At which share of Ge replaced by C does the Debye temperature of Si5Ge3 (P-43m) reach 855.4 K, within 20.0 K? We answer this with calculations using PET-OMAD-S in UPET 0.3.1. For this question, the runs are limited to 0, 33.3, 66.7 and 100 %. Other settings cannot be computed here.

We start at 33.3 % and get 480.8 K. That is too low, and one run alone does not tell us which way to go, so we make a second run at 66.7 %. It gives 611.7 K.

The last step went the right way but not far enough, so we go further, to 100 %. This gives 857.5 K. This falls within the tolerance, so the search is finished.